W2MoN3 (P-6m2): finding the thickness of a film with (11-20) faces that gives the wanted mean nearest-neighbour distance

Here we look for a thickness of a film with (11-20) faces that brings the mean nearest-neighbour distance of W2MoN3 (P-6m2) to 2.0755 Å. The tolerance is 0.0010 Å. The runs use PBEsol in Quantum ESPRESSO 7.5. The calculations can be done at 4.3, 5.7, 7.1 and 8.5 Å. No other settings are available.

We start at 8.5 Å. The result is 2.1035 Å. Since the first setting was at the end of the list and gave a value that is too high, the remaining settings all lie on one side. We take 7.1 Å. The result is 2.0998 Å.

That step went the right way, but not far enough. The next run is at 5.7 Å, further on. It gives 2.0778 Å. The last step helped but did not reach the target. We go further, to 4.3 Å. It gives 2.0752 Å. This is close enough to the target of 2.0755 Å, and we stop after four runs.

The table below lists all of these runs, in the order they were made.

```
thickness (Å),mean nearest-neighbour distance (Å)
8.5,2.1035
7.1,2.0998
5.7,2.0778
4.3,2.0752
```